# Finding the biaxial strain in the (001) plane that gives NiOs3Sb3As5 (Pm) a target density

We search for the biaxial strain in the (001) plane that sets the density of NiOs3Sb3As5 (Pm) to 10.28 g/cm³ within 0.02 g/cm³. Each run uses PET-OMat-S in UPET 0.3.1. Calculations are available only at -3, -2, -1 and 0 %.

The initial setting is 0 %. It yields 10.00 g/cm³. The current result is too low. It is known that stretching a crystal usually lowers its density. This points to -2 %, which yields 10.29 g/cm³. This is within the tolerance, so no further run is needed. By interpolation, the setting for exactly 10.28 g/cm³ is about -1.93 %.